### Control of the in-plane stress of ZnH6C2 (P2_1/c) by the biaxial strain in the (001) plane

For ZnH6C2 (P2_1/c), the biaxial strain in the (001) plane is sought at which the in-plane stress comes to 0.170 GPa within 0.010 GPa. The runs use r2SCAN+D3(BJ) in the unnamed plane-wave code. Calculations are available only at the following settings: -2, -1, +1 and +2 %.

The first run, at -2 %, gives -0.221 GPa. It is known that more stretching needs more tensile stress. As the value is too low, the search moves to -1 % and obtains -0.114 GPa. The last two runs, joined by a straight line, meet the target at about +1.7 %. The run at +2 %, the nearest available, gives 0.200 GPa. Between -1 % and +2 % the target is crossed, so +1 % is tried next, with a result of 0.166 GPa. This is within the tolerance, which ends the search after four runs.